Adjusting biaxial strain in the (001) plane to reach a target mean nearest-neighbour distance in SiC (zinc blende)

For SiC (zinc blende), the biaxial strain in the (001) plane is varied until the mean nearest-neighbour distance comes to 1.889 Å within 0.002 Å, with each run calculated by SevenNet-l3i5 in SevenNet. For now, the runs are limited to the settings -2.4, -1.2, 0, +1.2 and +2.4 %.

The first run, at 0 %, gives 1.897 Å. Our value at this stage is too high, and stretching a crystal usually moves its atoms apart. The next setting is therefore −1.2 %, with a result of 1.889 Å. With this result inside the tolerance, no further runs are needed.